## Screening crystals with the zinc-blende structure by band gap

This search looks for a crystal among 13 crystals with the zinc-blende structure whose band gap comes to 1.19 eV, to within 0.10 eV. Each is calculated in turn with PW91 in PySCF. The crystal structures used here had been relaxed with PBE.

Mean atomic mass is already known for all candidates:

| candidate | mean atomic mass (u) |
|---|---|
| BAs | 42.9 |
| BN | 12.4 |
| GaAs | 72.3 |
| NbN | 53.5 |
| InAs | 94.9 |
| SnC | 65.4 |
| AlAs | 51.0 |
| BP | 20.9 |
| AlN | 20.5 |
| GeC | 42.3 |
| PtSi | 111.6 |
| CdTe | 120.0 |
| AlSb | 74.4 |

The choice follows a trend seen before in crystals with the zinc-blende structure. A higher mean atomic mass there mostly means a smaller band gap.

1. The first crystal calculated is BP, with a band gap of 1.41 eV.
2. The result is above target, so GeC, with a higher mean atomic mass of 42.3 u, is next. It gives 1.80 eV.
3. Against expectation, GeC lands further from the target. So mean atomic mass is not the only factor. Result too high. Next candidate NbN, mean atomic mass 53.5 u, higher than before. Result 0.00 eV.
4. Line through the last two results: mean atomic mass ≈ 46.1 u. Nearest candidate left is BAs at 42.9 u. It gives 1.25 eV.

The result is close enough to 1.19 eV, so this crystal is the one. Search finished.